### Selecting from crystals of three elements by volume per atom

We seek, among 8 crystals of three elements, a crystal with a volume per atom of 8.75 Å³. A deviation of 0.20 Å³ is accepted. Each candidate is calculated separately with r2SCAN+D3(BJ)-ATM, using the unnamed code.

The table gives the mean atomic mass of each candidate. These values are known in advance.

```
candidate        mean atomic mass (u)
Zr3Ge3N8 (Imm2)                    43
ScAlO3 (R3c)                       24
Mg3Cd2O5 (Immm)                    38
Zr2SO3 (Pmn2_1)                    44
LiGaO2 (R-3m)                      27
MoSeS (P6_3mc)                     69
H16C11O2 (P-1)                      6
ZrHfO4 (I-4m2)                     56
```

Among crystals of three elements, a higher mean atomic mass mostly goes with a larger volume per atom. We use this to guide the search.

1. The first candidate is Mg3Cd2O5. Its volume per atom comes out as 10.78 Å³.
2. Too high. We move to a lower mean atomic mass and select LiGaO2, with 27 u. There the value is 8.71 Å³.

This crystal meets the requirement, and the search ends.